# A crystal with a prescribed maximum atomic spin moment from among crystals of space group I-42m that contain oxygen

Which of 9 crystals of space group I-42m that contain oxygen reaches a maximum atomic spin moment of 1.75 μB, within 0.10 μB? To answer this, I computed the maximum atomic spin moment of one candidate at a time with PBE+U in VASP.

From earlier calculations, I compiled the volume per atom of all candidates, as listed below.

```
candidate   volume per atom (Å³)
BaMn2Al2O6                 17.23
HfV2SnO8                   10.65
CaNi2B2O6                  12.12
Fe6PtGe2O9                 13.85
Fe4Hg3O6F6                 19.58
BaMn2Ga2O6                 17.95
SrMn2B2O6                  13.99
Zn3Fe4O6F6                 14.57
SrCo2B2O6                  13.15
```

Earlier results for crystals of space group I-42m that contain oxygen show that those with a larger volume per atom mostly have a larger maximum atomic spin moment. I used this trend to guide the choice of candidates.

My first calculation was for BaMn2Ga2O6, giving 4.59 μB.

This is too high, so I turned to a crystal with a smaller volume per atom: CaNi2B2O6, whose volume per atom is 12.12 Å³. It gave 1.77 μB.

The crystal thus meets the criterion, and the search was complete after two runs.